## A screen of crystals that contain aluminium for a chosen effective hole mass

Which of 12 crystals that contain aluminium has an effective hole mass of 0.83 mₑ, within 0.04 mₑ? We calculate the effective hole mass with PBE in SIESTA 5.4.2, one candidate at a time. The crystal structures were relaxed beforehand with LDA. Here is the band gap for each candidate, taken from earlier calculations.

| candidate | structure | band gap (eV) |
|---|---|---|
| GaAlSb2 | Cm | 0.634 |
| NbAlSiGeO8 | I-4m2 | 3.363 |
| Al4Sb2AsP | Ama2 | 0.926 |
| Sc3AlIn2N6 | C2/m | 0.902 |
| ScAlO3 | R3c | 4.841 |
| ScAl2InN4 | P3m1 | 1.770 |
| Sc2AlGaO6 | P-6m2 | 3.403 |
| ScAl2GaN4 | P3m1 | 2.923 |
| AlIn4As2P3 | R3m | 0.763 |
| AlGa4As3P2 | R3m | 1.200 |
| ScAlInN3 | P3m1 | 1.675 |
| Sc2AlIn3N6 | C2/m | 2.279 |

Earlier results for crystals that contain aluminium show that a larger band gap mostly goes with a larger effective hole mass. This guides the choice. For ScAlInN3, the first candidate, the effective hole mass is 0.70 mₑ. Below the target. Next candidate: ScAl2InN4, with a larger band gap of 1.770 eV. Result: 0.83 mₑ. The result is within the tolerance of the target. We have found the crystal.